The density of 11 crystals of space group P3m1 that contain nitrogen is calculated one candidate at a time, with r2SCAN in the unnamed code, until one reaches 9.0 g/cm³ within 0.3 g/cm³. Known mean atomic mass of the candidates:

```
candidate,mean atomic mass (u)
Al7BN8,19
ScAlIn4As5N,77
HfNbV2N4,54
Nb2MoCN2,54
AlGaIn4N6,53
WMo7N8,60
Nb4MoCN4,54
ScAlIn4N6,51
TaNb2CN2,68
ScAlAsN,40
AlGa2AsN2,45
```

Among crystals of space group P3m1 that contain nitrogen, those with a higher mean atomic mass have mostly had a higher density in earlier results, and the search uses this. Starting with TaNb2CN2 gives a density of 10.2 g/cm³. The value lies above the target, so WMo7N8 is chosen for its lower mean atomic mass, 60 u. It yields 10.0 g/cm³. Drawing a straight line through the two most recent results points to a mean atomic mass of roughly 20 u. Among the candidates left, Al7BN8 lies closest, at 19 u, and its calculation returned 3.3 g/cm³. The result lies below the target, so HfNbV2N4 is tried next, as its mean atomic mass is higher (54 u). It gives 9.1 g/cm³. Result for HfNbV2N4: 9.1 g/cm³. This meets the target of 9.0 g/cm³.